# Tuning the volume per atom of FeF3 (ReO3 type) through the biaxial strain in the (001) plane

The aim of this part of the work was to locate the biaxial strain in the (001) plane for which the volume per atom of FeF3 (ReO3 type) equals 15.139 Å³ within a tolerance of 0.030 Å³. The calculations were carried out with PBE+U in VASP. Since runs are possible only at -0.8, 0, +0.8 and +1.6 %, the answer is restricted to these values.

An initial calculation at +0.8 % yields 14.911 Å³.

It is known that stretching a crystal usually gives it more volume. As the current result was too low, this pointed to +1.6 % as the next setting, and the run there gave 15.120 Å³.

The result is thus within the tolerance, and the search concluded after two runs in total.